# In-plane stress of ZrTi3O8 (P-4m2) as a function of biaxial strain in the (001) plane

At which biaxial strain in the (001) plane does the in-plane stress of ZrTi3O8 (P-4m2) come to 3.7 GPa, within 0.7 GPa? Calculations with PET-MAD-S 1.6+D3(BJ) in UPET 0.3.1 give the answer. Results can be looked up for the settings -2.4, -1.2, +1.2 and +2.4 %, but not for any intermediate setting.

The search begins with a run at −2.4 %. The result is −6.7 GPa. Given that the value is too low and that more stretching needs more tensile stress, the appropriate next setting is −1.2 %. It yields −3.4 GPa. A straight line through the two latest points meets the target at roughly +1.4 %, so the next run is at the nearest available setting, +1.2 %. It yields 3.3 GPa. Since this is within the tolerance, the search is complete.